Among 11 crystals that contain magnesium, the one with a volume per atom of 21.17 Å³, within 0.30 Å³, was sought by calculating one candidate after another with HSE06 in the unnamed code. Each candidate's mean atomic mass, available before the search, appears in the table below.

| candidate | structure | mean atomic mass (u) |
|---|---|---|
| MgGeO3 | Cmcm | 28.99 |
| MgCuAgSiSe4 | I-4 | 67.46 |
| MgCd2Te3 | Pm | 105.32 |
| MgInAgSe3 | Cm | 80.65 |
| Mg2Sc6O | Fm-3m | 37.15 |
| Mg5ZnTe6 | P-31m | 79.38 |
| MgAg2SiSe4 | I-42m | 73.00 |
| BaMg2As2 | P-3m1 | 67.16 |
| MgSiSe3 | R-3 | 57.86 |
| Mg6Se5S | C2/m | 47.73 |
| Mg2Zn3TeSe4 | R3m | 68.82 |

The choice of candidates was guided by a trend seen earlier for crystals that contain magnesium: where the mean atomic mass is higher, the volume per atom is mostly larger as well.

For Mg6Se5S, the first candidate, the calculated volume per atom is 19.92 Å³. The value is too low, which points to a crystal with a higher mean atomic mass, and BaMg2As2, whose mean atomic mass is 67.16 u, yields 26.98 Å³. From a straight line through the last two results, the target should lie at a mean atomic mass of about 51.17 u. Among the remaining crystals, MgSiSe3, at 57.86 u, is closest and gives 21.08 Å³. This is the crystal that was sought, and the search ends here.